At which biaxial strain in the (001) plane does the density of Sn3Pb5Se8 (P2/m) hit 7.50 g/cm³, within 0.02 g/cm³? We find out by running PBEsol calculations in VASP 6.6.1. We can run the calculations at -2, -1, 0, +1 and +2 % and at no other settings.

Starting point: 0 %, which gives 7.61 g/cm³. So far the result is too high. We know that stretching a crystal usually lowers its density, so that points to +2 % as the next setting. It gives 7.41 g/cm³.

A straight line through the last two runs reaches the target at about +1.1 %. The nearest available setting is +1 %, which gives 7.51 g/cm³. The search ends here, since this is within the tolerance. Total: three runs.